## Selecting from crystals of three elements by maximum zone-centre phonon frequency without LO shift

The task is to find, among 15 crystals of three elements, a crystal with a maximum zone-centre phonon frequency without LO shift of 412 cm⁻¹, within 20 cm⁻¹. Each candidate is calculated in turn with PET-OMat-S in UPET. Earlier work has given us the volume per atom for all candidates, shown in the following table.

```json
[
  {"candidate": "Fe5Co3Pd2 (P4/mmm)", "volume per atom (Å³)": 12.44},
  {"candidate": "Al3Sb2As (P-4m2)", "volume per atom (Å³)": 27.88},
  {"candidate": "BaZn2Ni (R3m)", "volume per atom (Å³)": 23.15},
  {"candidate": "NiMoO4 (Cmcm)", "volume per atom (Å³)": 13.22},
  {"candidate": "Al5As2N3 (I-4m2)", "volume per atom (Å³)": 14.73},
  {"candidate": "Al2AgAu (Cmmm)", "volume per atom (Å³)": 17.41},
  {"candidate": "MgGa2C2 (P-6m2)", "volume per atom (Å³)": 13.87},
  {"candidate": "Nb3WC2 (Cm)", "volume per atom (Å³)": 13.85},
  {"candidate": "AlGaS3 (Imma)", "volume per atom (Å³)": 18.53},
  {"candidate": "K3Li3Bi2 (P-6m2)", "volume per atom (Å³)": 35.09},
  {"candidate": "LaNbC2 (R-3m)", "volume per atom (Å³)": 14.80},
  {"candidate": "TaAlRu2 (Heusler)", "volume per atom (Å³)": 14.78},
  {"candidate": "Ir2CS (P6_3/mmc)", "volume per atom (Å³)": 13.24},
  {"candidate": "ZnPt6Sn (P4/mmm)", "volume per atom (Å³)": 15.92},
  {"candidate": "SrPbP (P-6m2)", "volume per atom (Å³)": 29.83}
]
```

Among crystals of three elements, a larger volume per atom has mostly gone with a lower maximum zone-centre phonon frequency without LO shift in earlier results, which helps us decide what to try. For NiMoO4, the first candidate, we obtain 879 cm⁻¹. Too high. We move to Al3Sb2As, whose volume per atom is larger at 27.88 Å³, and get 345 cm⁻¹. That is too low, so the next candidate should have a smaller volume per atom: BaZn2Ni, with 23.15 Å³. It gives 203 cm⁻¹. Against expectation, BaZn2Ni ends up further from the target. The volume per atom is only part of the picture, and the search continues. We need to go up, so we try a smaller volume per atom: ZnPt6Sn at 15.92 Å³, which gives 179 cm⁻¹. With ZnPt6Sn, the result went the wrong way, so the volume per atom clearly is not the whole story. We keep searching. With the result below the target, the next choice is Ir2CS, which has a smaller volume per atom of 13.24 Å³. Its result is 398 cm⁻¹. This crystal is the one we were looking for, and the search stops here.